Calculations with PBEsol in VASP are used to find the biaxial strain in the (001) plane that brings the density of BaNi2As2 (C2/m) to 7.10 g/cm³, within 0.01 g/cm³. Calculations are available only at the following settings: -1.6, -0.8, 0, +0.8 and +1.6 %.

The first run, at +0.8 %, gives 6.89 g/cm³. The value so far is too low. Since stretching a crystal usually lowers its density, the next run uses 0 %, which gives 6.96 g/cm³.

A linear estimate from the last two runs points to about -1.60 %. The closest setting available is -1.6 %, which gives 7.10 g/cm³. This is within the tolerance, which ends the search after three runs.